Among 11 crystals that contain indium, we look for a maximum zone-centre phonon frequency without LO shift of 80.49 cm⁻¹, within 20.00 cm⁻¹. One candidate at a time, PET-OMat-S calculations in UPET give the maximum zone-centre phonon frequency without LO shift. Previous calculations supply the volume per atom for all candidates. We list them here.

```
candidate       structure  volume per atom (Å³)
In4Te2SeS              Cm                31.193
Sc6InN7              R-3m                11.742
In2NiAg              C2/m                20.419
In2Ni           CdI2 type                19.594
TiIn               P4/mmm                19.223
Nb15In              Pm-3m                18.544
In2Bi        antifluorite                35.166
Ga2In3BN6              Cm                12.708
Ga3InSbP3            Pmm2                24.138
In2Ni              I4/mcm                19.040
Al4GaIn7N12          P3m1                13.807
```

We choose candidates using a trend from earlier results for crystals that contain indium: where the volume per atom is larger, the maximum zone-centre phonon frequency without LO shift is mostly lower. Our first calculation, for Sc6InN7, yields 629.60 cm⁻¹. This is too high, so we move to a crystal with a larger volume per atom: Ga3InSbP3, with 24.138 Å³. It gives 345.42 cm⁻¹. Too high, so we pick In4Te2SeS, with a larger volume per atom of 31.193 Å³, and get 274.63 cm⁻¹. We need a lower result, so we take In2Bi, with a larger volume per atom of 35.166 Å³. The calculation gives 92.85 cm⁻¹. The search therefore ends with this crystal as the one we are looking for.